### Setting the volume per atom of Rh (fcc) by varying the strain along [001] under uniaxial stress

At which strain along [001] under uniaxial stress does the volume per atom of Rh (fcc) reach 13.913 Å³, within 0.010 Å³? Calculations with PET-OMat-S in UPET 0.3.1 answer this. Runs can only be done at -3, -2, -1 and 0 %. Nothing in between is available.

Starting at 0 %, the calculation returns 14.040 Å³. We know that stretching a crystal usually gives it more volume. With the value so far too high, the next setting to try is −1 %. It gives 13.988 Å³. Joining the last two results by a straight line gives about −2.4 % for the target. At −2 %, the nearest setting, the result is 13.938 Å³. The value moved toward the target without reaching it. Going further, to −3 %, gives 13.890 Å³. Settings −3 % and −2 % are neighbours, and their results enclose 13.913 Å³. Both miss the tolerance. The best available choice is −3 %, giving 13.890 Å³, while a straight line between the two results crosses the target at about −2.5 %.